Using PBEsol in VASP, I look for the strain along [0001] under uniaxial stress at which CaLi2SiO4 (P3_121) reaches a minimum direct gap of 4.94 eV, within 0.01 eV. Available settings: -1.2, 0, +1.2 and +2.4 %. Calculations at other settings are not possible.

At 0 %, the result is 5.00 eV. The value is above the target. To find the direction, I run a second point at -1.2 %, which gives 5.03 eV. A linear estimate from the two latest runs gives about +2.4 %. The closest setting I can use is +2.4 %. It gives 4.94 eV. This result lies within the tolerance of the target, and I stop after three runs.